## Searching among films that contain sulfur for a wanted work function

Which of 10 films that contain sulfur has a work function of 2.393 eV, within 0.080 eV? To find out, the work function is calculated for one candidate at a time with PBEsol in VASP. Before the search begins, it helps to recall the mean nearest-neighbour distance of each candidate, which earlier calculations have already provided. These values are given in the following table.

```
candidate        crystal structure                     film  mean nearest-neighbour distance (Å)
KCu3S2(100)                   C2/m                    6.6 Å                               2.3426
CdS(110)                 rock salt                    5.7 Å                               2.6552
LaS(001)                 rock salt                    5.8 Å                               2.8731
NbVS4(100)                    Cmmm                    4.1 Å                               2.3255
CuAsS(001)                    Pnma                    5.4 Å                               2.1557
NaCu4S4(11-20)               P-3m1                    7.5 Å                               2.2402
Bi3Se2S(11-20)               P-3m1                    4.5 Å                               2.6309
NiS(101)                  P4_2/mmc                   11.4 Å                               2.1274
Rb3In2AuS3(100)                  –  10 Å, In at the surface                               2.8115
MgNi4S6(0001)                  R-3                   10.7 Å                               2.2355
```

Among films that contain sulfur, a larger mean nearest-neighbour distance has mostly gone together with a smaller work function in earlier results, and the search uses this to decide which candidate to try. The first candidate is CdS(110), and its work function comes out as 4.910 eV. Because the last value is too high, the next candidate should have a larger mean nearest-neighbour distance. LaS(001), at 2.8731 Å, is chosen and yields 2.365 eV. Because this result meets the target of 2.393 eV within the tolerance, this crystal is the one the search was after.